Among 12 crystals that contain oxygen, I looked for one with an elastic constant C11 of 182.7 GPa to within 10.0 GPa. The calculations were done with r2SCAN in VASP, one candidate at a time.

Here is the formation energy of each candidate, as known from earlier calculations:

```
candidate	formation energy (eV/atom)
CuScO2 (R-3m)	-2.621
HfO2 (P4_2/nmc)	-3.879
SrWO3 (cubic perovskite)	-2.578
ScGaO3 (R3c)	-2.947
MgGa2O4 (spinel)	-2.412
Ba2TiSnO6 (P4mm)	-2.957
MgO (rock salt)	-3.040
ZnO (zinc blende)	-1.652
RbBrO3 (R3m)	-0.744
ThSiO4 (I4_1/amd)	-3.677
CsClO3 (R3m)	-0.853
BaCaZr2O6 (P4/mmm)	-3.554
```

What helps here is that, for crystals that contain oxygen, earlier results show a higher formation energy mostly going with a lower elastic constant C11. I picked candidates on that basis.

Starting with MgGa2O4, the result was 258.1 GPa.

The value is too high, so the next choice was ZnO, whose formation energy is higher at -1.652 eV/atom. It came out at 177.0 GPa.

That matches the target of 182.7 GPa within the tolerance, so this is the crystal I was looking for. It took two runs to find it.